At which pressure does the band gap of Ba3ZnP2S (P4/mmm) reach 0.531 eV, within 0.005 eV? Calculations with r2SCAN in GPAW should answer this. The structures come from an earlier relaxation with PBE. The available settings are 0, 0.5, 1 and 1.5 GPa, and no others.

At 1.5 GPa, the result is 0.455 eV. We started at the end of the range, and the result came out too low. That leaves settings on one side only. Next is 0.5 GPa, which gives 0.528 eV. Good enough. The search is finished.